Target: a shear modulus of 164.9 GPa, with a tolerance of 4.0 GPa, from a pool of 15 crystals of space group P4/mmm that contain carbon. We calculate candidates one by one with SevenNet-l3i5 in SevenNet.

For each candidate, the formation energy is already known from earlier calculations, as listed here.

\begin{tabular}{lr}
\hline
candidate & formation energy (eV/atom) \\
\hline
TiRuCN & -0.1820 \\
ZrVC2 & -0.3766 \\
TiVCN & -1.0315 \\
TaNbC2 & -0.5802 \\
Mn6GaAuC2 & -0.1234 \\
Cr2CN & -0.2130 \\
ZrHfCN & -1.4159 \\
NbMoCN & -0.3634 \\
TiTaC2 & -0.8343 \\
HfVCN & -0.8580 \\
HfMoCN & -0.6415 \\
NbCrCN & -0.3482 \\
HfTaC2 & -0.8446 \\
Ti2CN & -1.3849 \\
Hf2CN & -1.4633 \\
\hline
\end{tabular}

In earlier results for crystals of space group P4/mmm that contain carbon, the shear modulus was mostly lower where the formation energy was higher. This tells us which candidate to try next. The first candidate is HfVCN, and its shear modulus comes out as 154.9 GPa. Since that is too low, we choose TiVCN, with a lower formation energy of -1.0315 eV/atom, and obtain 149.4 GPa. Against the rule of thumb, TiVCN landed further from the target. The formation energy clearly is not the whole story, so we keep going. Since that is too low, we choose Ti2CN, with a lower formation energy of -1.3849 eV/atom, and obtain 161.1 GPa. That is close enough to 164.9 GPa. This crystal is the answer, and the search took three runs.